For SnC (wurtzite), the thickness of a hydrogen-capped film with (10-10) faces is to be found at which the electron affinity comes to 2.3 eV, with a tolerance of 0.1 eV. The runs are done with PBEsol in VASP. Runs may be carried out at 6.1, 9.2, 12.3 and 15.4 Å, and at no other settings.

The search is started at 9.2 Å, where 2.6 eV results. This is too high, and with one run it is not yet known which way to go. A second run is made at 12.3 Å, giving 2.8 eV. Going this way led away from the target, so 6.1 Å is calculated instead, with 2.3 eV as the result. With this, the target of 2.3 eV is met within the tolerance, and the search is ended.